This memo describes a search for the biaxial strain in its plane at which VCl3 (single layer) has a density of states near the Fermi level of 0.991 states/eV per atom, with a tolerance of 0.020 states/eV per atom. The calculations use PBE in VASP 6.6.1. Calculations are available only at the following settings: -1.2, 0, +1.2 and +2.4 %.

An initial run is made at +1.2 % and gives 0.768 states/eV per atom.

Since the result falls short of the target and the direction is not yet known, a further run is made at -1.2 %, giving 0.999 states/eV per atom.

This satisfies the tolerance, and the search is concluded.

By interpolation between the runs, a value of exactly 0.991 states/eV per atom corresponds to about -1.12 %.